Among 11 crystals of four elements, we look for one with a formation energy of 0.41 eV/atom within 0.10 eV/atom, calculating candidates one at a time with PBE in SIESTA 5.4.2. Values of volume per atom for all candidates, taken from earlier calculations, are as follows.

```
candidate     structure  volume per atom (Å³)
SiGeSn2O8          Cmm2                10.860
Al4Ni3Cu2Ru        P3m1                14.037
PdPt3BiSb7           R3                24.227
K3NaCr2O8         P-3m1                16.410
La2Al3Ga3Pd4     P6/mmm                18.960
Si2Ge3Sn2C         Amm2                22.619
Y4Ti3SnO14         R-3m                12.320
TaNbV2O10            Pm                13.308
NiAuSnBi           P3m1                22.015
CoNi2IrSi4           Pm                12.842
KLaHf2O6           Pmm2                14.144
```

Previous results for crystals of four elements link a larger volume per atom mostly to a higher formation energy, and the choice is based on this.

1. The first candidate, K3NaCr2O8, gives -2.20 eV/atom.
2. A larger volume per atom should raise the result, so Si2Ge3Sn2C (22.619 Å³) is calculated next, giving 0.36 eV/atom.

This result is within tolerance of the target, so this is the crystal sought.